Minimum direct gap of GeS (Pnma) as a function of number of layers

For GeS (Pnma), the question is which number of layers gives a minimum direct gap of 1.55 eV within 0.01 eV. Each run is an r2SCAN calculation in VASP 6.6.1. Structures used here come from an earlier relaxation with rev-vdW-DF2. The entries for this crystal cover 1, 2, 3 and 4 layers and no other settings.

The first run, at 2 layers, gives 1.70 eV. Since the result exceeds the target and a single run cannot show the direction, 3 layers is tried next. The result is 1.59 eV. Continuing in the same direction, the run at 4 layers gives 1.56 eV. The result meets the target of 1.55 eV within the tolerance. The search is complete.